Our task is to find a crystal. It should have an effective electron mass of 0.32 mₑ, within 0.01 mₑ. The candidates are 8 crystals that contain silicon, and we calculate them one by one with LDA in CP2K. The structures used here were not relaxed with the same method. They were relaxed beforehand with PBEsol.

Here is a table of the minimum direct gap for all candidates. The values come from earlier calculations.

| candidate | minimum direct gap (eV) |
|---|---|
| Zn3In2Si3N8 (Pm) | 0.8 |
| Si9Ge (Cm) | 0.9 |
| SiGeN2O (Cc) | 4.0 |
| Mg2SiGeO6 (R3) | 4.7 |
| Si5GeN8 (I-4) | 3.8 |
| Ga2SiGeO7 (Cm) | 2.6 |
| Si3Ge3N8 (Pm) | 3.6 |
| ZnSiO3 (Ibam) | 3.6 |

The minimum direct gap is a good guide here. For crystals that contain silicon, earlier results show that a larger minimum direct gap mostly means a larger effective electron mass. We choose candidates with this in mind.

We start with Mg2SiGeO6. The calculation gives 0.39 mₑ.

This result is too high. So we pick a crystal with a smaller minimum direct gap. We choose SiGeN2O, whose minimum direct gap is 4.0 eV. It gives 0.47 mₑ.

Here the rule of thumb fails. SiGeN2O moved us away from the target. The minimum direct gap does not explain everything. We continue. Since the result is too high, the next candidate has a smaller minimum direct gap. For Ga2SiGeO7 (2.6 eV), we obtain 0.32 mₑ.

That is a match. The crystal meets the target of 0.32 mₑ, and the search ends after three runs.